Locating the share of Nb replaced by Ta that yields the required lattice parameter c in NaLiNb2O6 (R3)

To find the share of Nb replaced by Ta giving NaLiNb2O6 (R3) a lattice parameter c of 13.7576 Å (tolerance 0.0050 Å), a series of r2SCAN+D3(BJ) calculations was carried out in the unnamed code. The settings open to calculation are limited to 0, 25, 50, 75 and 100 %.

The first run, at 0 %, gives 13.8157 Å. With the first result too high at an end of the range, only one side of the settings was left to try. Setting 50 % came next and yielded 13.7605 Å. This lies within the tolerance, so the search ends here.